Which of 12 crystals of space group P-4m2 has a volume per atom of 32.85 Å³, within 0.80 Å³? To answer this, the candidates are calculated one at a time with PBE in VASP 6.6.1. For each candidate, the known mean atomic mass is listed below.

```
candidate      mean atomic mass (u)
MnFeCo3Ni3                       58
Li4Hf2SiGeO10                    36
Sr3CaHg2Sn2                     118
TiSiC2                           25
LuTaN2F2                         70
Ba2Hf2H3N3                       68
HfSnO4                           60
BiVO4                            54
WSiC2                            59
Mn3Zn2Cr3C2                      48
ZnCdTe2                         108
La2ZnAgSb4                      117
```

For crystals of space group P-4m2, a higher mean atomic mass mostly goes with a larger volume per atom. The search uses this as a guide. Ba2Hf2H3N3 is the first candidate. Its volume per atom is 15.21 Å³. This falls short of the target. The next crystal, Sr3CaHg2Sn2, has a higher mean atomic mass of 118 u. Its result is 32.09 Å³. That matches the target. No further crystal needs to be checked.